Runs with PET-OMAD-S in UPET are to find the pressure at which the mean nearest-neighbour distance of KCuH2O2 (C2) is 1.3855 Å, within 0.0005 Å. Only 0, 2.5, 5 and 10 GPa are available as settings.

At 0 GPa the result is 1.3963 Å.

Value too high. Because pressure usually brings the atoms closer together, the search moves to 2.5 GPa. Result: 1.3902 Å.

A straight line through the last two results points to about 4.4 GPa. 5 GPa is the nearest setting and gives 1.3874 Å.

Right direction, not far enough. Next 10 GPa: 1.3854 Å.

That meets the target of 1.3855 Å within tolerance after four runs. Search complete.

An interpolation between runs puts exactly 1.3855 Å at about 9.75 GPa.